We look for the biaxial strain in the (001) plane at which Al4Sb3As (I-42m) has a minimum direct gap of 1.02 eV, within 0.01 eV. The runs use PBEsol in VASP. The set of settings for which results can be obtained is limited to -2.4, -1.2, 0, +1.2 and +2.4 %.

A first calculation at 0 % returns 0.98 eV. Too low. To find the direction, a second run follows at +1.2 %, with the result 0.86 eV. Since the last step increased the distance to the target, -2.4 % is tried next. The result is 1.02 eV. The deviation from the target 1.02 eV is within the tolerance. The search ends here.